## Finding the biaxial strain in the (010) plane that gives AuSn4 (Ccce) a chosen density

For AuSn4 (Ccce) we are looking for the biaxial strain in the (010) plane that gives a density of 8.96 g/cm³, with a tolerance of 0.01 g/cm³. The calculations use PBEsol in VASP. The list of possible settings is short: -0.75, 0, +0.75 and +1.5 %. Nothing outside that list can be run.

A first run at +1.5 % gives 8.87 g/cm³.

Here the physics tells us where to go: stretching a crystal usually lowers its density. Our value is too low, so we step to 0 % and get 8.96 g/cm³. This result is close enough to the target of 8.96 g/cm³, which ends the search.